This memo describes a search among 12 films that contain titanium for one with a density of states near the Fermi level of 0.52 states/eV per atom, within 0.02 states/eV per atom. Candidates are calculated one by one with PBEsol in Quantum ESPRESSO 7.5.

Values of the mean nearest-neighbour distance from earlier calculations are available for all candidates and are tabulated below.

<table>
<tr><th>candidate</th><th>crystal structure</th><th>film</th><th>mean nearest-neighbour distance (Å)</th></tr>
<tr><td>ZrTiSi4(010)</td><td>P-1</td><td>10.0 Å</td><td>2.4730</td></tr>
<tr><td>TiMoSi2(010)</td><td>P2_1/m</td><td>8.0 Å</td><td>2.4589</td></tr>
<tr><td>Ti2CN(11-20)</td><td>R-3m</td><td>6.0 Å</td><td>1.9979</td></tr>
<tr><td>TiTa2C3(100)</td><td>C2/m</td><td>19.8 Å</td><td>2.1548</td></tr>
<tr><td>Ti4VN5(001)</td><td>Immm</td><td>14.8 Å</td><td>2.0435</td></tr>
<tr><td>TiPt2Ge3(010)</td><td>–</td><td>12 Å, Ti at the surface</td><td>2.4703</td></tr>
<tr><td>TiIn(110)</td><td>P4/mmm</td><td>10.5 Å</td><td>2.9006</td></tr>
<tr><td>ZrTiSi2(100)</td><td>Pmn2_1</td><td>5.6 Å</td><td>2.4851</td></tr>
<tr><td>TiNbC(11-20)</td><td>P3m1</td><td>4.6 Å</td><td>2.0368</td></tr>
<tr><td>TiGaSb(100)</td><td>Fdd2</td><td>7.9 Å</td><td>2.6700</td></tr>
<tr><td>HfTiNbN3(010)</td><td>Imm2</td><td>4.4 Å</td><td>2.1343</td></tr>
<tr><td>TiGe2(100)</td><td>Fddd</td><td>6.2 Å</td><td>2.5421</td></tr>
</table>

Among films that contain titanium, a larger mean nearest-neighbour distance has in earlier results mostly gone with a higher density of states near the Fermi level. The choice of candidates is guided accordingly.

The initial candidate is TiGe2(100), which gives 0.86 states/eV per atom. To lower the result, the next crystal has a smaller mean nearest-neighbour distance: Ti4VN5(001), at 2.0435 Å. Its calculation gives 0.46 states/eV per atom. Drawing a straight line through the two most recent results gives a mean nearest-neighbour distance of roughly 2.1183 Å. Among those left, HfTiNbN3(010) (2.1343 Å) is nearest and yields 0.51 states/eV per atom. This is the crystal in question, and no further candidates are examined.